### Strain along [0001] under uniaxial stress needed for a chosen density in CuAg (R-3m)

Which strain along [0001] under uniaxial stress brings the density of CuAg (R-3m) to 9.859 g/cm³? We accept results within 0.006 g/cm³. Each run is done with VASP at the vdW-DF-cx level. Runs can be done at -1.5, -0.75, 0, +0.75 and +1.5 % and nowhere else. Any answer has to come from one of these settings.

Starting point: 0 %. This gives 9.933 g/cm³.

So far the result is too high. From physics, stretching a crystal usually lowers its density. The next setting is chosen on the side this points to. +0.75 % gives 9.900 g/cm³.

Drawing a straight line through the last two results gives about +1.68 %. The next run is at +1.5 %, the nearest option. The result is 9.863 g/cm³.

This matches 9.859 g/cm³ within the tolerance. No further runs are needed.

Here is the full list of runs. The order is the order in which they were made.

| strain (%) | density (g/cm³) |
|---|---|
| 0 | 9.933 |
| 0.75 | 9.900 |
| 1.5 | 9.863 |